Calculations with r2SCAN in VASP were used to determine the pressure for which Li2O (antifluorite) reaches a mean nearest-neighbour distance of 1.9797 Å, within 0.0020 Å. Calculations are available only at 0, 1.5, 3, 4.5 and 6 GPa, so the answer is limited to these settings.

We started at 6 GPa, which gives 1.9432 Å.

The value so far is too low, and since pressure usually brings the atoms closer together, the next run moved to 4.5 GPa, which gave 1.9514 Å.

From a straight line through the two latest points, the target should lie at about −0.7 GPa. The closest setting, 0 GPa, gives 1.9800 Å.

This is within the tolerance, which ends the search after three runs.